## Determination of the biaxial strain in the (0001) plane at which WMoSe4 (P-6m2) attains a specified minimum direct gap

A value of the biaxial strain in the (0001) plane is sought for which WMoSe4 (P-6m2) has a minimum direct gap of 1.201 eV, within 0.020 eV. The minimum direct gap is calculated with LDA using GPAW 26.7.0. Only the settings -1, 0, +1 and +2 % can be used for runs.

The search is begun at 0 %, where 1.387 eV is found.
This is too high. Since one run does not show which direction to take, a second run is made at +1 %, giving 1.287 eV.
A linear estimate from the last two results places the target near +1.9 %. The closest setting available is +2 %, which yields 1.191 eV.
The tolerance is met, and no further runs are needed. In all, three runs were made.